### Finding the pressure that gives MgF2 (rutile) a chosen density

Using PBEsol in the unnamed code, we search for the pressure at which the density of MgF2 (rutile) equals 3.11 g/cm³, give or take 0.01 g/cm³. Calculations are available only at -2, -1, 0 and 30 GPa, so the answer has to be one of these settings.

We begin at -2 GPa and obtain 3.07 g/cm³. The value so far is too low. Since pressure raises the density, the next setting to try is -1 GPa, which gives 3.11 g/cm³. Since this is within the tolerance of the target value, the search is complete after two runs.